For PbBi (P4/mmm), we seek the biaxial strain in the (110) plane that yields a Fermi velocity of 10.603 ×10⁵ m/s to within 0.030 ×10⁵ m/s, by means of LDA calculations in FLEUR. The calculations employ structures relaxed in advance with PBE. The search is restricted to the discrete settings -3, -2, -1 and 0 %.

A first run is performed at 0 % and gives 10.937 ×10⁵ m/s. The starting setting lay at the end of the available range and produced a value that was too high. Only settings on one side are thus admissible, and -1 %, tested next, gives 10.838 ×10⁵ m/s.

A straight line through the last two runs reaches the target at approximately -3.4 %. The nearest available setting, -3 %, gives 10.414 ×10⁵ m/s. The last two runs, joined by a straight line, indicate a setting of about -2.1 %. The nearest available choice is -2 %, returning 10.611 ×10⁵ m/s. This value meets the target within the tolerance, and no further calculations are required.